# Finding the right biaxial strain in the (0001) plane for a chosen band gap in LiScS2 (P3m1)

The task is to find the biaxial strain in the (0001) plane at which LiScS2 (P3m1) has a band gap of 0.80 eV, within 0.01 eV, using PBE+D3(BJ) calculations in VASP. Runs are possible at 0, +0.5, +1 and +1.5 %, and at no other settings.

The first run, at 0 %, gives 0.72 eV. A shortfall at the very edge of the range tells us where not to look. The search therefore continues on the one remaining side with +0.5 %, which returns 0.80 eV. That is within the tolerance, so the search ends after two runs.